This search determined the pressure at which the lattice parameter a of FeSi (P2_13) equalled 4.308 Å within 0.005 Å, using PET-OMAD-S in UPET 0.3.1. Calculations could be carried out only at 0, 4, 8, 12 and 16 GPa.

The first run, at 12 GPa, gave 4.330 Å. The value so far was too high. Since pressure usually shortens the lattice parameters, the next run used 16 GPa, which gave 4.310 Å. The target of 4.308 Å was thereby met within the tolerance, and the search ended after two runs.